Which of 12 crystals of three elements has a maximum zone-centre phonon frequency without LO shift of 268 cm⁻¹, within 20 cm⁻¹? We calculate the maximum zone-centre phonon frequency without LO shift for one candidate at a time, using MACE-MPA-0 in MACE. We already have the mean nearest-neighbour distance for each candidate from earlier calculations. Here they are.

```
candidate,mean nearest-neighbour distance (Å)
Nb6As5P (P-62m),2.58
TiTa2Co9 (R3m),2.50
CoMoSi4 (P4/mmm),2.36
B2CS (I-42d),1.75
MnPt3O8 (C2/m),2.01
IrRuSi4 (R-3m),2.45
Mn2TeSe (R3m),2.62
Ta2SiC (Pmm2),2.36
Si2GeP4 (P2_1/m),2.26
CoPd3Si4 (Pm),2.37
MgTiO3 (R3m),1.88
CuPd5Sn2 (Pmm2),2.77
```

Among crystals of three elements, a larger mean nearest-neighbour distance mostly goes with a lower maximum zone-centre phonon frequency without LO shift. This is known from earlier results. It guided my choice.

The first candidate is CuPd5Sn2. Its maximum zone-centre phonon frequency without LO shift comes out as 184 cm⁻¹.

This is too low. So we pick a crystal with a smaller mean nearest-neighbour distance: Mn2TeSe, with 2.62 Å. It gives 201 cm⁻¹.

A straight line through the last two results puts the target at a mean nearest-neighbour distance of about 2.03 Å. Of the crystals left, MnPt3O8 comes closest, at 2.01 Å. It gives 611 cm⁻¹.

We draw a straight line through the last two results. It meets the target at a mean nearest-neighbour distance of about 2.52 Å. The nearest remaining crystal is TiTa2Co9 (2.50 Å). Its result is 264 cm⁻¹.

The value is close enough to 268 cm⁻¹. This crystal is the answer.